At which biaxial strain in the (110) plane does the mean nearest-neighbour distance of Sr2TiNbO6 (P4/mmm) reach 2.122 Å, within 0.002 Å? This section answers the question with WC calculations in SIESTA 5.4.2. Calculations are available only at -1.2, 0, +1.2 and +2.4 %.

The initial run is made at 0 % and gives 2.142 Å. So far the value is too high. It is known that stretching a crystal usually moves its atoms apart. The next run accordingly used -1.2 % and obtained 2.123 Å. With this result inside the tolerance, the search is complete.